Among 11 films with (100) faces, one with a surface energy of 2.619 J/m² (tolerance 0.100 J/m²) is sought. Each candidate is calculated in turn with PBEsol in VASP 6.6.1. The table lists the mean nearest-neighbour distance of every candidate, as known from earlier calculations.

```
candidate       crystal structure    film  mean nearest-neighbour distance (Å)
InNi2Bi(100)               Pmn2_1   6.0 Å                               2.5491
Al6In(100)                   C2/m  14.2 Å                               2.7870
CoNiSi4(100)                 Pmmn   5.7 Å                               2.2932
Sr2TiSnO6(100)               I4/m   8.4 Å                               2.0387
TaMoN(100)                 P4/nmm   4.6 Å                               2.0423
CoNiB2(100)                Pmn2_1   7.4 Å                               1.9199
Zn3Te2Se(100)                Imm2   8.4 Å                               2.4698
GaAlSb2(100)                P-4m2  10.9 Å                               2.6466
B3P2N(100)                   Imm2   7.5 Å                               1.6605
Cu2AgSn(100)               Pmn2_1   8.9 Å                               2.6508
LaScGe(100)                I4/mmm   8.6 Å                               2.8954
```

Among films with (100) faces, a larger mean nearest-neighbour distance has mostly gone with a lower surface energy in earlier results, and the choice follows this.

1. For Al6In(100), tried first, the surface energy comes out at 0.897 J/m².
2. Below the target, so a smaller mean nearest-neighbour distance is needed: TaMoN(100), at 2.0423 Å, gives 3.419 J/m².
3. A linear estimate places the target near a mean nearest-neighbour distance of 2.2785 Å. Of the remaining candidates, CoNiSi4(100) (2.2932 Å) is closest and yields 1.851 J/m².

No remaining candidate lies in the required mean nearest-neighbour distance window of 2.0423 Å to 2.2932 Å, which follows from the results and the rule that guided the search. The search therefore stops here, after three runs. Closest was CoNiSi4(100), at 1.851 J/m².